Among 10 crystals that contain niobium, one with a formation energy of −1.53 eV/atom, within 0.10 eV/atom, is sought. The formation energy is calculated for one candidate after another with WC in Quantum ESPRESSO 7.5.

Earlier calculations give the following values of the volume per atom for the candidates.

\begin{tabular}{lr}
\hline
candidate & volume per atom (Å³) \\
\hline
NbGe3 (I4/mmm) & 16.91 \\
Nb4CN3 (P4/mmm) & 10.70 \\
LaNbO4 (P-4m2) & 12.41 \\
TaNbMo2C2 (P3m1) & 13.03 \\
Na2TaNbO6 (Fm-3m) & 12.28 \\
ZrNbN2 (P-6m2) & 11.12 \\
NbPd3 (I4/mmm) & 15.09 \\
ZrNbN2 (I4\_1/amd) & 11.19 \\
LuNbO4 (P-4m2) & 10.82 \\
TiNbAl2Ru4 (P4/mmm) & 14.08 \\
\hline
\end{tabular}

For crystals that contain niobium, a larger volume per atom has mostly been found together with a higher formation energy. The next candidate is chosen on this basis.

1. The search starts with LuNbO4, giving −3.11 eV/atom.
2. The value lies below the target. The next candidate, TiNbAl2Ru4, has a larger volume per atom (14.08 Å³) and yields −0.70 eV/atom.
3. Linear estimation from the last two results gives a volume per atom of about 12.96 Å³. The nearest remaining candidate, TaNbMo2C2 (13.03 Å³), is calculated and gives −0.41 eV/atom.
4. With TaNbMo2C2, the search moves away from the target despite the rule of thumb, indicating that the volume per atom is not all that counts. Further candidates are considered. Since the target has been exceeded, ZrNbN2 (P-6m2) is chosen for its smaller volume per atom of 11.12 Å³, and it gives −1.59 eV/atom.

The target is met by this crystal, so no further candidates are examined.